We want to know at which biaxial strain in the (001) plane the minimum direct gap of Y3AlO6 (Cm) comes to 3.991 eV, allowing 0.003 eV either way. PBEsol calculations in VASP 6.6.1 will tell us. You can only run the calculation at the following settings: -2.4, -1.2, 0, +1.2 and +2.4 %.

Starting at 0 %, we obtain 3.925 eV. The value lies below the target, and one run alone does not show the direction. So we also calculate at +2.4 % and get 3.774 eV.

A straight line through the last two runs reaches the target at about -1.0 %. The nearest available setting is -1.2 %, which gives 3.993 eV. That is close enough to the target of 3.991 eV, and we stop after three runs.